The aim is to find the pressure at which the mean nearest-neighbour distance of NaMo2O4 (I4_1/amd) reaches 2.083 Å, within 0.001 Å. This is determined by calculations with PBEsol in Quantum ESPRESSO. Calculations can be carried out only at the following settings: 0, 3, 6 and 9 GPa.

Starting at 9 GPa, the calculation gives 2.058 Å. At this stage the result was too low. It is known that pressure usually brings the atoms closer together. Accordingly, the search moved to 6 GPa, where the calculated value was 2.064 Å. The direction was correct, though the step was too small. At 3 GPa, further along, the result is 2.073 Å. The straight line through the two most recent points crosses the target at about -0.3 GPa. A run at 0 GPa, the nearest available setting, gives 2.083 Å. This satisfies the tolerance. In total the search comprised four runs.

All calculations described above are summarized below in chronological order.

```
pressure (GPa),mean nearest-neighbour distance (Å)
9,2.058
6,2.064
3,2.073
0,2.083
```